Target: an ionisation energy of 5.378 eV, give or take 0.070 eV. Candidates: 16 films with (100) faces. Method: LAK in VASP, one crystal per run. All structures were first relaxed with PBEsol. The calculations here then started from them. The table lists the band gap of every candidate, taken from earlier calculations.

```json
[
  {"candidate": "Mg3ZnSn2O6(100)", "crystal structure": "–", "film": "13 Å, Sn at the surface", "band gap (eV)": 2.084},
  {"candidate": "SrLaGaO4(100)", "crystal structure": "I4mm", "film": "3.8 Å", "band gap (eV)": 3.287},
  {"candidate": "AlGa2SbAs2(100)", "crystal structure": "Imm2", "film": "8.3 Å", "band gap (eV)": 1.126},
  {"candidate": "Ag2GeS3(100)", "crystal structure": "Cmc2_1", "film": "11.7 Å", "band gap (eV)": 1.706},
  {"candidate": "CaMnO3(100)", "crystal structure": "Pnma", "film": "5.3 Å", "band gap (eV)": 1.386},
  {"candidate": "Ge2Sb2Te5(100)", "crystal structure": "P-1", "film": "10.2 Å", "band gap (eV)": 0.205},
  {"candidate": "ZrO2(100)", "crystal structure": "P4_2/nmc", "film": "10.8 Å", "band gap (eV)": 4.047},
  {"candidate": "Mg5ZnO6(100)", "crystal structure": "–", "film": "13 Å, Mg at the surface", "band gap (eV)": 3.760},
  {"candidate": "NaZnP(100)", "crystal structure": "P4/nmm", "film": "12.0 Å", "band gap (eV)": 1.373},
  {"candidate": "NaNO2(100)", "crystal structure": "Imm2", "film": "8.9 Å", "band gap (eV)": 2.726},
  {"candidate": "HfWO4(100)", "crystal structure": "P2_1", "film": "9.8 Å", "band gap (eV)": 0.483},
  {"candidate": "Mg3ZnSnO5(100)", "crystal structure": "–", "film": "9 Å, Sn at the surface", "band gap (eV)": 1.086},
  {"candidate": "SiO2(100)", "crystal structure": "rutile", "film": "12.6 Å", "band gap (eV)": 5.620},
  {"candidate": "GaInAs2(100)", "crystal structure": "Pmn2_1", "film": "8.3 Å", "band gap (eV)": 1.566},
  {"candidate": "GaInS2(100)", "crystal structure": "Pmn2_1", "film": "3.8 Å", "band gap (eV)": 1.550},
  {"candidate": "Cd2Hg3Te4Se(100)", "crystal structure": "Imm2", "film": "4.6 Å", "band gap (eV)": 1.704}
]
```

For films with (100) faces, earlier results point one way: a larger band gap mostly comes with a higher ionisation energy. The choice of candidate follows this.

1. The first crystal calculated is NaZnP(100). Result: 3.959 eV.
2. Since that is too low, we pick a crystal with a larger band gap, namely SrLaGaO4(100) at 3.287 eV. It gives 4.838 eV.
3. A straight line through the last two results puts the target at a band gap of about 4.463 eV. Of the candidates left, ZrO2(100) comes nearest, at 4.047 eV, and gives 6.131 eV.
4. The last two results, on a straight line, point to a band gap of about 3.604 eV. Mg5ZnO6(100) is closest with 3.760 eV and gives 5.383 eV.

This is the crystal that was sought, with a value matching 5.378 eV.